The task is to find the pressure at which LaCl3 (P6_3/m) has a mean nearest-neighbour distance of 2.887 Å, to within 0.007 Å. Each run uses PET-OMAD-S in UPET. Runs can only be done at 0, 2, 4, 6 and 8 GPa. Nothing in between is available.

We start at 6 GPa and obtain 2.852 Å. So far the result is too low. It is known that pressure usually brings the atoms closer together. This points to 2 GPa as the next setting, and it gives 2.924 Å. The linear estimate from the last two runs puts the target near 4.1 GPa. We run at 4 GPa, the closest setting, and obtain 2.882 Å. That is close enough to the target of 2.887 Å, so the search stops here after three runs.

All runs from this section appear below in the order of calculation.

| pressure (GPa) | mean nearest-neighbour distance (Å) |
|---|---|
| 6 | 2.852 |
| 2 | 2.924 |
| 4 | 2.882 |